**Finding the biaxial strain in the (0001) plane that gives Ru4Ge3Sn (R3) its desired density**

Calculations with PBEsol, performed in VASP 6.6.1, are used to locate the biaxial strain in the (0001) plane at which Ru4Ge3Sn (R3) has a density of 10.26 g/cm³, within 0.01 g/cm³. Within this study, a crystal can be computed at 0, +0.8, +1.6 and +2.4 % only.

At 0 %, the starting point, the calculation returns 10.36 g/cm³. It is well established that stretching a crystal usually lowers its density. As the current result was too high, the setting +1.6 % was the sensible next choice, and it returned 10.16 g/cm³.

A straight line through the previous two results meets the target at approximately +0.80 %. Running at the nearest available setting, +0.8 %, gives 10.26 g/cm³. With this result inside the tolerance, the search is complete after three runs.